**A screen of crystals that contain indium for a chosen formation energy**

Which of 12 crystals that contain indium has a formation energy of −2.676 eV/atom, within 0.100 eV/atom? We calculate the formation energy one candidate at a time with PBEsol in VASP. Earlier calculations give the volume per atom of each candidate, listed below.

```
candidate      structure  volume per atom (Å³)
In3AsO6               R3                12.730
Y2Al3GaIn2O12         R3                11.039
Na2In             I4/mcm                31.058
Na5InGe2          P2_1/m                27.558
AlGaInSb3           Pmm2                30.759
Ga5InAs6            P31m                23.510
Ti4AlInN2          P-6m2                13.455
CuInS2             I-42d                20.778
YSc2InN4          P4/mmm                12.416
HfIn2SiO7             Cm                13.521
HfInCu2          Heusler                15.707
ZrZn2In           P4/mmm                17.696
```

Earlier results for crystals that contain indium show that those with a larger volume per atom mostly have a higher formation energy. This guides the choice of candidates.

Starting from Ga5InAs6, the calculated formation energy is −0.280 eV/atom. With the result too high, we turn to Y2Al3GaIn2O12, which has a smaller volume per atom (11.039 Å³). Result: −2.644 eV/atom. Here the search ends, since this is the crystal that was looked for.